The aim was to find the biaxial strain in the (0001) plane at which the mean nearest-neighbour distance of MgZnSe2 (R-3m) reached 2.652 Å, within 0.002 Å. This was determined by calculations with PBEsol in Quantum ESPRESSO 7.5. Runs were possible only at the following settings: -1, 0, +1 and +2 %.

The search began at +1 %, where the result was 2.676 Å. The current value was too high, and because stretching a crystal usually moves its atoms apart, the search turned to the side this implied. At 0 % the result was 2.664 Å. A linear estimate from the last two runs placed the target near -1.0 %. The run was made at the closest available setting, -1 %, and gave 2.652 Å. This value satisfied the tolerance set for the target, and the search finished after three runs in total.